At which share of Cl replaced by Br does the band gap of SrCaCl4 (R-3m) reach 4.819 eV, within 0.060 eV? We answer this with rev-vdW-DF2 calculations in CP2K 2026.2. Runs can be carried out only at 0, 25, 50, 75 and 100 %, with no intermediate settings.

At 25 %, the initial calculation yields 4.623 eV. Too low, but a single point leaves the direction open, so a second run follows at 75 %. It yields 4.071 eV. Linear estimation from the two latest runs gives about 7 %. The nearest available setting is 0 %, which returns 4.947 eV. The target of 4.819 eV lies between the results for the neighbouring settings 0 % and 25 %, but neither is within the tolerance. The closest is 0 %, with 4.947 eV. Linear interpolation between the two places the target at about 10 %.

Below, the runs appear in the order in which they were made.

```
share replaced (%)  band gap (eV)
25                          4.623
75                          4.071
0                           4.947
```